Calculations with PBE in VASP 6.6.1 are made, one candidate after another, to find which of 12 crystals that contain arsenic reaches a volume per atom of 21.9 Å³ within 0.4 Å³.

Each candidate is listed below with its mean atomic mass, a quantity already known:

| candidate | mean atomic mass (u) |
|---|---|
| AlB2As3 (P4/mmm) | 45.56 |
| InAs2 (P6/mmm) | 88.22 |
| Mg2As (I4/mmm) | 41.18 |
| InAs2 (P-3m1) | 88.22 |
| ScAs4 (P6/mmm) | 68.93 |
| ZnAs (Cmmm) | 70.15 |
| Ga3As (P6/mmm) | 71.02 |
| As7O (Fm-3m) | 67.56 |
| Ga3AsP2 (P6_3mc) | 57.67 |
| CsTlAs (P4/nmm) | 137.40 |
| Al4AsN3 (P-43m) | 28.11 |
| HfGa2As2 (P-6m2) | 93.56 |

Earlier results for crystals that contain arsenic show that those with a higher mean atomic mass mostly have a larger volume per atom. This guides the choice of candidates.

The search begins with InAs2 (P6/mmm). Its volume per atom is calculated to be 22.5 Å³. This is too high, so a crystal with a lower mean atomic mass is taken next: Ga3As, whose mean atomic mass is 71.02 u. It gives 25.7 Å³. The calculation for Ga3As does not follow the rule of thumb, as the result moves away from the target. Other factors besides the mean atomic mass are evidently involved, and further candidates are considered. As the result exceeds the target, the next candidate should have a lower mean atomic mass. Ga3AsP2, with 57.67 u, gives 21.8 Å³. This value agrees with the target of 21.9 Å³ within the tolerance, so this crystal is the one sought.